SnSb (rock salt): finding the biaxial strain in the (001) plane that gives the wanted volume per atom

Here we look for a biaxial strain in the (001) plane that brings the volume per atom of SnSb (rock salt) to 28.14 Å³. The tolerance is 0.07 Å³. The runs use PET-OMAD-S in UPET 0.3.1. Only a fixed set of settings can be run: 0, +1, +2 and +3 %.

The first run, at +3 %, gives 29.58 Å³. With the value too high, we look to what we know: stretching a crystal usually gives it more volume. This points to +2 %, which gives 29.10 Å³. The linear estimate from the last two runs is about 0.0 %. The nearest setting is 0 %. There we get 28.13 Å³. Good, that is within the tolerance. No more runs are needed.